Finding the biaxial strain in the (001) plane that gives Cu3Ag3Sn2 (Pm) a target density

Calculations with PET-OMAD-S in UPET are used to find out at which biaxial strain in the (001) plane the density of Cu3Ag3Sn2 (Pm) equals 9.680 g/cm³, to within 0.004 g/cm³. Calculations are possible at -0.75, 0, +0.75 and +1.5 %. Settings in between these values are not covered.

At 0 %, the first calculation gives 9.709 g/cm³. So far the value is too high. It is known that stretching a crystal usually lowers its density, and this points to +0.75 % as the next setting. The run there returns 9.681 g/cm³. This result is within the tolerance, so the search ends here.